The question here is which of 12 crystals of space group P4/mmm that contain oxygen has a lattice parameter a of 4.0821 Å, within 0.0100 Å. The lattice parameter a is calculated with revTPSS in VASP, one candidate at a time.

The candidates and their known mean atomic mass are these:

| candidate | mean atomic mass (u) |
|---|---|
| ScTaPb2O6 | 73.6 |
| SrAl2PbO6 | 44.5 |
| Sr2HfTiO6 | 49.8 |
| ZrTiPb2O6 | 64.9 |
| KLaZr2O6 | 45.6 |
| Mg2TaAlO6 | 35.3 |
| Ca2TaAlO6 | 38.4 |
| Mg2TiSnO6 | 31.1 |
| LaBi2ClO4 | 82.0 |
| BaAl2SnO6 | 40.6 |
| KLaHf2O6 | 63.1 |
| TiGe2SnO6 | 40.8 |

For crystals of space group P4/mmm that contain oxygen, a higher mean atomic mass mostly goes with a larger lattice parameter a, as earlier results show. We use this to choose among the candidates.

We begin with Sr2HfTiO6, which gives 4.0402 Å. The value lies below the target, so the next candidate should have a higher mean atomic mass. We choose KLaHf2O6 (63.1 u) and obtain 4.0889 Å. This is the crystal we wanted, and the search ended after two runs.